## Finding the biaxial strain in the (0001) plane that gives Al3Ga5Se6S2 (P3m1) a chosen band gap

At which biaxial strain in the (0001) plane does the band gap of Al3Ga5Se6S2 (P3m1) come to 1.566 eV, within 0.020 eV? Calculations with HSE06@PBE in GPAW give the answer. All crystal structures were first relaxed with PBE+D3(BJ), and the calculations were then done on those structures. Results can be looked up for the settings -1, 0, +1 and +2 %, but not for any intermediate setting.

At 0 %, the first run gives 1.662 eV. The result is above the target. A single run does not tell us the direction, so a second one follows at +2 %, giving 1.325 eV. Drawing a straight line through the last two results, we expect the target at about +0.6 %. The run at +1 %, the nearest setting we can use, gives 1.564 eV. Since this is within the tolerance, the search is complete.